At which pressure does the density of states near the Fermi level of VHI (P6_3/mmc) reach 0.785 states/eV per atom, within 0.009 states/eV per atom? This section answers the question with r2SCAN calculations in VASP 6.6.1. The crystal structures were relaxed beforehand with PBE, a different method from the one used for these calculations. Calculations are available at 0, 2, 4 and 8 GPa and at no other settings.

As a starting point, we take 4 GPa. The result is 0.870 states/eV per atom.

The value is above the target. With only one run, the direction is not yet known, so we try 0 GPa next, which gives 0.782 states/eV per atom.

This meets the tolerance, and the search finishes.